At which biaxial strain in the (100) plane does the volume per atom of SnS (Pnma) reach 24.800 Å³, within 0.080 Å³? rVV10 calculations in Quantum ESPRESSO 7.5 answer this. Runs can be done only at -2.4, -1.2, 0, +1.2 and +2.4 %.

At 0 %, the first result is 25.666 Å³. So far the result is too high, and stretching a crystal usually gives it more volume. The search therefore moves to -1.2 % and obtains 25.227 Å³. A linear estimate based on the last two runs gives about -2.4 %. The closest setting available is -2.4 %, with 24.802 Å³. That meets the target 24.800 Å³ within the tolerance. Search complete after three runs.

For reference, the following table collects the runs described above in the order in which they were made.

```
strain (%)  volume per atom (Å³)
0                         25.666
-1.2                      25.227
-2.4                      24.802
```